At which biaxial strain in the (001) plane does the volume per atom of HfO2 (Pca2_1) come to 11.132 Å³, within 0.030 Å³? This is determined with PBEsol in VASP. Calculations are available for -1.5, 0, +1.5 and +3 % only.

The first calculation, at 0 %, results in 10.885 Å³. It is known that stretching a crystal usually gives it more volume. As the current value is too low, +3 % is run next and gives 11.356 Å³.

A straight line through the last two runs reaches the target at about +1.6 %. The nearest available setting, +1.5 %, gives 11.111 Å³. This result lies within the tolerance, so no further runs are made.

The table below gives every run in the order performed.

```
strain (%)  volume per atom (Å³)
0                         10.885
3                         11.356
1.5                       11.111
```